The question is at which biaxial strain in the (11-20) plane the density of Zr2HfCN2 (P3m1) reaches 9.409 g/cm³, within 0.020 g/cm³. I approached it with PET-OMAD-S calculations in UPET. It should be said that the calculations are restricted to -3, -2, -1 and 0 %.

At -3 %, the calculation gives 9.666 g/cm³. Because stretching a crystal usually lowers its density, and the current value is too high, the appropriate next step is -2 %. The run there gives 9.535 g/cm³. Drawing a straight line through the two most recent points puts the target near -1.0 %, so the next run is at -1 %, the closest setting available, and it yields 9.408 g/cm³. With the result inside the tolerance, the search stops at this point.